Using PBEsol in VASP, we search for the pressure at which the isotopically pure lattice thermal conductivity at 300 K of MgCdSeS (P3m1) lies within 0.3 W/(m K) of 2.8 W/(m K). The setting cannot be varied freely here, because results can be obtained at 0, 1.5, 3 and 6 GPa and at no other values.

The first run, at 0 GPa, gives 9.3 W/(m K). The value from the first run, made at an extreme setting, is too high. Because no setting lies further out on that side, the search must turn toward the others, and the next run, with 1.5 GPa, gives 7.8 W/(m K). A linear estimate from the last two points puts the target at roughly 6.5 GPa, so the next run is at 6 GPa, the nearest setting we can use. It yields 2.7 W/(m K). The result is within the tolerance of the target, so we stop here, having made three runs.